The question is at which share of Ge replaced by Hf the band gap of Ge3SnO8 (P2) reaches 4.09 eV, within 0.10 eV. We answer it with HSE06@PBE calculations in GPAW 26.7.0. We used structures already relaxed with r2SCAN and did not relax them again. The settings we can actually compute are 0, 33.3, 66.7 and 100 %, and no others.

Starting from 66.7 %, we obtain 4.82 eV.

This is above the target, and one run is not enough to know which way to move. At 100 % the result is 5.59 eV.

The linear estimate from the last two runs is about 35 %. The nearest setting we can use is 33.3 %: 4.11 eV.

That is inside the tolerance. No further runs are needed.